The question is at what strain along [110] under uniaxial stress the mean nearest-neighbour distance of Mg2Si (antifluorite) equals 2.7471 Å, give or take 0.0020 Å. Each run is a PBE calculation in SIESTA 5.4.2. Calculations can be done at -2.25, -1.5, -0.75 and 0 % and at no other setting.

The search begins at 0 %, with a result of 2.7649 Å. We are too high at the moment. Since stretching a crystal usually moves its atoms apart, −1.5 % is the sensible next step. It comes out at 2.7425 Å. The target lies between the results at −1.5 % and 0 %, so the next run is at −0.75 %. It gives 2.7535 Å. No setting meets the target. −1.5 % and −0.75 % are neighbours, and 2.7471 Å lies between their results, but neither is within the tolerance. The closest is −1.5 %, at 2.7425 Å. A straight line between the two reaches 2.7471 Å at about −1.19 %.